Goal: find the biaxial strain in its plane at which TlI (single layer) has a minimum direct gap of 2.88 eV within 0.01 eV, using rev-vdW-DF2 calculations in VASP 6.6.1. Sampling is restricted to 0, +1.5, +3 and +6 %, with nothing in between.

A first calculation at +1.5 % returns 2.72 eV. Since the value is too low and a single run cannot tell the direction, 0 % is tried next, giving 2.67 eV. By a linear estimate, the target lies at about +6.3 %. Running at the nearest setting, +6 %, yields 2.88 eV. The target of 2.88 eV is met within the tolerance, and the search is complete after three runs.